### Determination of the strain along [010] under uniaxial stress that sets the volume per atom of FeNiB2 (Pmc2_1)

Calculations with PBEsol in VASP determine which strain along [010] under uniaxial stress brings the volume per atom of FeNiB2 (Pmc2_1) to 7.634 Å³, within 0.004 Å³. Runs are possible only at the following settings: -1.6, -0.8, 0, +0.8 and +1.6 %.

The search starts at -0.8 %, which gives 7.655 Å³. So far the result is too high. It is known that stretching a crystal usually gives it more volume. The next setting is therefore -1.6 %, and it yields 7.634 Å³. The value is within the tolerance. The search ends.